Suppose we need the mean nearest-neighbour distance of CoNi3 (Cu3Au type) to be 2.70 Å, to within 0.01 Å. At which share of Ni replaced by Pt does that happen? Calculations with r2SCAN in the unnamed plane-wave code can tell us. Keep in mind that runs can only be done at the following settings: 0, 16.7, 66.7, 83.3 and 100 %.

The first calculation, at 66.7 %, gives 2.64 Å. Since the result is too low and a single run cannot show the direction, we try 0 % next, which gives 2.47 Å. Using a straight line through the two latest results, the estimate is about 90 %. The closest setting we can use is 83.3 %, and it yields 2.70 Å. Since this lies within the tolerance, no further runs are needed.